Target Debye temperature within crystals of four elements

Which of these 9 crystals of four elements has a Debye temperature of 504 K, give or take 10 K? We work through them one by one with PET-OMat-S runs in UPET. From earlier calculations we already know the mean nearest-neighbour distance for every candidate. Here they are:

```
candidate           mean nearest-neighbour distance (Å)
Hf2TiTaO8 (Pmmm)                                 2.0366
MgCdHg3Se5 (Imm2)                                2.6727
Ag2WSnO6 (R-3)                                   2.0566
AlGa3In2P6 (Cm)                                  2.4090
Al2Cu2Te3S (C2)                                  2.4272
HfTiSi3Ge (Cm)                                   2.5625
CoCuAgSn (Pmm2)                                  2.6568
Al2In4Sb3N3 (P3m1)                               2.3390
ZrHf2MoO8 (P2)                                   2.0569
```

Earlier work on crystals of four elements suggests a rule of thumb: where the mean nearest-neighbour distance is larger, the Debye temperature is mostly lower. We follow it here.

We started with MgCdHg3Se5. Its Debye temperature comes out at 166 K. Too low, so we chose Ag2WSnO6, with a smaller mean nearest-neighbour distance of 2.0566 Å. It gives 420 K. That falls short. Trying a smaller mean nearest-neighbour distance with Hf2TiTaO8 (2.0366 Å) gives 501 K. This one fits 504 K within the tolerance, so the search ends here after three runs.